The task is to find, among 9 films that contain scandium, a crystal whose ionisation energy is 8.303 eV, to within 0.100 eV. Each candidate is calculated in turn with r2SCAN in VASP 6.6.1. The following table shows the band gap of the candidates, as found in earlier calculations.

```
candidate         crystal structure    film  band gap (eV)
ScInCu2O4(11-20)              P-3m1   8.1 Å          0.755
YSc2In2N5(010)                 Imm2   9.2 Å          1.401
Sc2InN3(010)                   Immm   9.2 Å          1.589
ScNbO4(001)                    P2/c  10.1 Å          3.474
ScBN2(11-20)                   P3m1   4.6 Å          1.595
ScAsO4(110)                I4_1/amd   9.5 Å          4.072
ScAl2InN4(11-20)               P3m1   5.0 Å          1.314
MgScGa(110)            half-Heusler   9.0 Å          0.280
MgSc2GeO6(010)               P2_1/c   5.3 Å          3.904
```

Since earlier results for films that contain scandium show that a larger band gap mostly goes with a higher ionisation energy, we can use the band gap to guide the choice.

Our first choice is MgScGa(110), and its ionisation energy turns out to be 3.996 eV.

Below the target: a larger band gap is needed, and MgSc2GeO6(010), at 3.904 eV, gives 6.584 eV.

As the value falls short of the target, a crystal with a larger band gap is chosen next. This is ScAsO4(110), at 4.072 eV, and the result is 8.242 eV.

That is close enough to 8.303 eV, and the search ends with this crystal.